We search among 10 crystals that contain tin for one whose band gap equals 3.750 eV to within 0.100 eV. Each candidate is calculated in turn, using rSCAN in GPAW 26.7.0. Before these calculations, the crystal structures had been relaxed with a different method, namely PBE. Below, the candidates are listed together with their mean atomic mass, which is already known.

```
candidate    structure  mean atomic mass (u)
TiSnPb2O6         P4mm                    68
KScSn2O6          Pmm2                    42
Si2SnO6             C2                    30
Si14GeSn         P-42m                    37
SnC               R-3m                    65
Ti2SnPbO6       P4/mmm                    52
Si2GeSnO8           P1                    31
SnS2             Fd-3m                    61
SnC        zinc blende                    65
SiGe3Sn4          P3m1                    90
```

For crystals that contain tin, earlier results suggest that the mean atomic mass and the band gap tend to move in opposite directions: a higher mean atomic mass mostly comes with a smaller band gap. This guides the choice of candidates.

The search begins with SnC (R-3m), which yields 0.000 eV. Being below the target, the result points toward a lower mean atomic mass, so we calculate Si2SnO6 (30 u) and find 3.852 eV. From the last two points, a straight line reaches the target at a mean atomic mass of about 31 u. We therefore calculate Si2GeSnO8, whose mean atomic mass of 31 u is closest, and obtain 3.681 eV. Because this result meets the target of 3.750 eV within the tolerance, this crystal is the one the search was after.